The question addressed here is at which biaxial strain in the (001) plane the band gap of Al2Ga3InN6 (Cm) comes to 1.74 eV, allowing a deviation of 0.01 eV. Calculations with optB88-vdW, run in CP2K, are used to answer it. The crystal structures used here had already been relaxed with PBE before these calculations were run. The settings available for runs are -2, -1, 0, +1 and +2 %, and each run uses exactly one of them.

At 0 %, the starting point, the calculation yields 1.68 eV.

The value is below the target. Since one run alone does not tell in which direction to go, a second one follows at +1 %, giving 1.64 eV.

The result moved in the wrong direction, so the next calculation is placed on the opposite side, at −1 %. It gives 1.72 eV.

The last step went in the right direction but not far enough, so the next run is made further on, at −2 %, and gives 1.74 eV.

With this the search was complete, since the result is within the tolerance.